**Target maximum zone-centre phonon frequency without LO shift of MoS2 (P6_3/mmc) and the biaxial strain in the (0001) plane that yields it**

We search for the biaxial strain in the (0001) plane at which the maximum zone-centre phonon frequency without LO shift of MoS2 (P6_3/mmc) reaches 473.04 cm⁻¹ within 0.70 cm⁻¹, using PBE+D3(BJ) calculations in VASP 6.6.1. The available settings are limited to -1, 0, +1 and +2 %.

The first run, at +2 %, gives 460.35 cm⁻¹. Since the first run starts from the edge of the range and gives too low a value, the search can only move one way. The run with +1 % follows and gives 465.02 cm⁻¹. A straight line through the last two runs reaches the target at about -0.7 %. The nearest available setting is -1 %, which gives 473.52 cm⁻¹. This lies within the tolerance of the target, and the search ends here.